### Locating a given formation energy among crystals of four elements

This entry documents a search among 11 crystals of four elements for a formation energy of -0.484 eV/atom (tolerance 0.030 eV/atom), evaluating candidates individually with PBEsol in the unnamed plane-wave code.

The mean atomic mass, known for all candidates, is given in the table below.

```
candidate,structure,mean atomic mass (u)
Lu2VBiO8,I-4,61.5
CdSnSbBr,Pmmn,108.2
Al5In2Sb6As,Cm,83.6
SrNiAgAs2,I-4m2,80.8
Al3SbAsP,Imm2,51.4
Sn3PbSe3S,P4/mmm,104.0
In3SbAsN,P3m1,92.5
CaGe3Se2S2,P4/mmm,60.0
Ag2HgSnSe4,I-42m,106.4
Zn6Te3SeS2,P-4m2,76.5
Y2AlGa2N5,I-4m2,41.4
```

The search draws on a tendency seen in earlier results for crystals of four elements, where those with a higher mean atomic mass mostly also have a higher formation energy.

1. Calculated first, Y2AlGa2N5 has a formation energy of -0.958 eV/atom.
2. Too low, so the search moves to a higher mean atomic mass. CaGe3Se2S2, with 60.0 u, gives -0.683 eV/atom.
3. A linear estimate from the last two results places the target near a mean atomic mass of 73.5 u. The closest remaining candidate is Zn6Te3SeS2, at 76.5 u, which yields -0.537 eV/atom.
4. The straight line through the two most recent results reaches the target at a mean atomic mass of about 82.5 u. Al5In2Sb6As, whose mean atomic mass of 83.6 u is nearest, yields -0.130 eV/atom.
5. On a straight line through the last two points, the target corresponds to a mean atomic mass of approximately 77.4 u. The nearest remaining crystal, SrNiAgAs2 (80.8 u), gives -0.488 eV/atom.

The search therefore ends with this crystal, having required five runs in total.